### Finding a crystal with a given minimum direct gap among crystals that contain antimony

The search covers 11 crystals that contain antimony. Sought: a minimum direct gap of 0.23 eV within 0.02 eV, calculated with PBE+D3(BJ) in GPAW with local orbitals, one candidate per run. Listed below, the mean atomic mass of every candidate, known beforehand.

```
candidate           mean atomic mass (u)
Sb2S3 (Pnma)                       67.94
Bi3SbTe6 (Pm)                     151.43
CuSbP2Se6 (P-31c)                  72.11
Sb2Te2S (R3m)                     106.16
Bi2Sb2Te2SeS3 (Pm)                109.18
Sb2TeSeS (R3m)                     96.43
Bi4Sb2Te9 (Cm)                    148.52
BiSbTeSe2 (R3m)                   123.26
Sb2Se3 (Pnma)                      96.09
BiSb3Te2Se4 (Pm)                  114.53
BiSbTe3 (Pmc2_1)                  142.71
```

The choice of candidate relies on earlier results for crystals that contain antimony, in which a higher mean atomic mass mostly came with a smaller minimum direct gap.

First run on BiSb3Te2Se4: 0.28 eV.

Since the value is above the target, BiSbTeSe2 follows, with its higher mean atomic mass of 123.26 u. It gives 0.37 eV.

Against the rule of thumb, BiSbTeSe2 lands further from the target. The mean atomic mass alone does not decide the result. A higher mean atomic mass should lower the result. Candidate BiSbTe3 (142.71 u) gives 0.38 eV.

The value for BiSbTe3 went the wrong way. The mean atomic mass is evidently not the only factor. A higher mean atomic mass should lower the result. Candidate Bi3SbTe6 (151.43 u) gives 0.23 eV.

The target was 0.23 eV, and this crystal meets it. Search stopped after four runs.